# Locating a crystal with a given estimated Vickers hardness among crystals of space group I-42m that contain antimony

Which of 8 crystals of space group I-42m that contain antimony has an estimated Vickers hardness of 3.75 GPa, within 0.07 GPa? This is found by calculations with PBEsol in GPAW 26.7.0, one candidate at a time.

Values of bulk modulus from earlier calculations are available for all candidates. They are shown here.

```json
[
  {"candidate": "Al4Sb3As", "bulk modulus (GPa)": 58},
  {"candidate": "In4SbP3", "bulk modulus (GPa)": 61},
  {"candidate": "B4Sb2AsP", "bulk modulus (GPa)": 127},
  {"candidate": "Al4SbAs2P", "bulk modulus (GPa)": 70},
  {"candidate": "AlGaIn2Sb4", "bulk modulus (GPa)": 46},
  {"candidate": "Al4SbAs3", "bulk modulus (GPa)": 67},
  {"candidate": "In4SbAs2P", "bulk modulus (GPa)": 56},
  {"candidate": "Al4Sb2AsP", "bulk modulus (GPa)": 65}
]
```

The choice is guided by earlier results for crystals of space group I-42m that contain antimony. In these, a higher bulk modulus mostly went with a higher estimated Vickers hardness.

For Al4Sb3As, taken first, an estimated Vickers hardness of 4.70 GPa is found. The value is too high. The next candidate, In4SbAs2P, has a lower bulk modulus (56 GPa). For it, 3.97 GPa is obtained. The result is too high. A lower bulk modulus is therefore sought. AlGaIn2Sb4 is chosen (46 GPa), and it gives 3.72 GPa. The target of 3.75 GPa is met by this crystal. The search stops here.